The aim is to find the pressure at which SnF4 (C2/c) has a minimum direct gap of 5.50 eV, within 0.01 eV. Each run is an HSE06+D3 calculation in VASP 6.6.1. Runs are possible at 0, 1, 2, 3 and 4 GPa only.

Starting at 2 GPa gives 5.54 eV. Too high. To find the direction, a second run follows at 0 GPa, giving 5.47 eV. A linear estimate from the last two runs puts the target near 0.9 GPa. The next run is at 1 GPa, the closest setting available, and gives 5.50 eV. This is within the tolerance, and the search ends after three runs.